At what strain along [11-20] under uniaxial stress would the density of In4As3P (R3m) reach 5.158 g/cm³, within 0.005 g/cm³? Calculations with MACE-MPA-0 in MACE were used to find out. Only a fixed set of settings was available for the simulations: -2.4, -1.2, 0, +1.2 and +2.4 %.

Starting at 0 %, the calculation returned 5.136 g/cm³.

With the current value too low, the search drew on a basic fact: stretching a crystal usually lowers its density. Following it, the next run was made at -1.2 % and gave 5.159 g/cm³.

This result fell within the tolerance, so no further runs were needed. In all, the search took two runs.

Interpolating between the runs, exactly 5.158 g/cm³ would have been reached at about -1.15 %.